# Adjustment of the mean nearest-neighbour distance of BaZrSi3O9 (P-6c2) by biaxial strain in the (0001) plane

The aim is to determine the biaxial strain in the (0001) plane for which BaZrSi3O9 (P-6c2) attains a mean nearest-neighbour distance of 1.744 Å, within a tolerance of 0.001 Å. The calculations are carried out in VASP with PBE. Calculations are available only at the following settings: -4.5, -3, -1.5 and 0 %.

Starting at 0 %, the value obtained is 1.752 Å. So far the result is too high. It is known that stretching a crystal usually moves its atoms apart. The search therefore moves to -1.5 %, which yields 1.747 Å. The straight line defined by the last two runs meets the target at approximately -2.4 %. The next run is therefore made at -3 %, the nearest available setting, giving 1.742 Å. Although the target of 1.744 Å lies between the results for -3 % and -1.5 %, two adjacent settings, neither result is within the tolerance, and no further setting remains. Of the two, -3 % is closer, with 1.742 Å. A linear estimate places the target at about -2.4 %.